The target is an effective hole mass of 0.5 mₑ, within 0.1 mₑ, among 15 crystals that contain silicon. Calculations with PBE in Quantum ESPRESSO 7.5 were done for one candidate at a time.

The table below lists the band gap of each candidate, taken from earlier calculations.

| candidate | structure | band gap (eV) |
|---|---|---|
| LaTaSi2O8 | I-4 | 3.1 |
| ZrHf2SiS8 | Cm | 1.1 |
| Hf2SiGeO8 | Cmm2 | 2.6 |
| Y3SiBrN4 | P-43m | 2.0 |
| Si2GeN4 | P2_1/m | 3.5 |
| La3AgSiS7 | P6_3 | 2.0 |
| TiSiSn2O8 | Pm | 1.5 |
| SiO2 | P4_12_12 | 5.5 |
| SiC | zinc blende | 1.4 |
| MgSiO3 | R3c | 5.1 |
| Si5Sn | I-4m2 | 0.3 |
| Si6GeSnO16 | C2/m | 3.2 |
| Si2P2O | Cmc2_1 | 1.5 |
| SiSnC2 | P6_3mc | 1.1 |
| ZnSiAs2 | I-42d | 0.9 |

Among crystals that contain silicon, previous results show that the effective hole mass is mostly larger where the band gap is larger, so the choice was guided by the band gap.

1. For the first candidate, TiSiSn2O8, the effective hole mass is 1.7 mₑ.
2. The value is above the target, so the next candidate has a smaller band gap. This is ZnSiAs2 (0.9 eV), which gives 0.1 mₑ.
3. The value is below the target, so the next candidate has a larger band gap. This is SiC (1.4 eV), which gives 0.5 mₑ.

The result is within the tolerance of the target, which means this is the crystal being looked for. The search took three runs.